Finding the biaxial strain in the (11-20) plane that gives Si2C3 (R3m) a chosen mean nearest-neighbour distance

This section determines the biaxial strain in the (11-20) plane that brings the mean nearest-neighbour distance of Si2C3 (R3m) to 1.6933 Å within 0.0020 Å. The calculations use LDA in CP2K 2026.2. The setting must come from the list -3, -2, -1 and 0 %, as these are the only values at which a run is possible.

The first run, at -1 %, gives 1.7060 Å. So far the value is too high. Given that stretching a crystal usually moves its atoms apart, the search turns to -2 %, where the calculation yields 1.6931 Å. This meets the target 1.6933 Å within the tolerance and ends the search after two runs.